At which biaxial strain in the (11-20) plane does the strain normal to the plane of Si4GeSnC4 (P3m1) come to -1.0 %, within 0.1 %? Calculations with GFN1-xTB in tblite 0.8.0 answer this. Runs are possible at -1.6, -0.8, +0.8 and +1.6 % only.

The initial setting is +0.8 %, and the result is -0.5 %.

The current value is too high. It is known that a crystal that is stretched in a plane usually gets thinner across it. This points the search to +1.6 %, and the run there gives -1.0 %.

This meets the target of -1.0 % within the tolerance, so no further run follows.